The question: at which biaxial strain in the (0001) plane does the minimum direct gap of Si5SnC6 (P3m1) reach 2.651 eV, within 0.020 eV? We answer it with GFN1-xTB calculations in tblite. The structures used here come from an earlier relaxation with PBE. Only -4.5, -3, -1.5 and 0 % can be used as settings.

The first run is at 0 %. It gives 2.730 eV. The first run used the setting at one end of the range, and its value came out too high. Only settings on one side remain, so −3 % is next. It gives 2.529 eV. A straight line through the last two runs reaches the target at about −1.2 %. The nearest available setting is −1.5 %. It gives 2.645 eV. That is close enough to 2.651 eV. We stop here.

Below are all the runs from above. They appear in the order in which they were made.

```
strain (%)  minimum direct gap (eV)
0                             2.730
−3                            2.529
−1.5                          2.645
```